### Using thickness of a film with (11-20) faces to steer LiAlO2 (R-3m) toward a chosen mean nearest-neighbour distance

This search concerns LiAlO2 (R-3m): which thickness of a film with (11-20) faces gives a mean nearest-neighbour distance of 1.8875 Å, within 0.0030 Å? Each run is an r2SCAN calculation in the unnamed plane-wave code. The settings available for the runs are 5.6, 8.4, 11.2 and 14 Å, and no others.

At 14 Å, the first result is 1.9013 Å. The value from the first run, made at the extreme setting, is too high. With only one direction left, we take 11.2 Å next. The result is 1.8890 Å. This is within the tolerance, so the search ends here.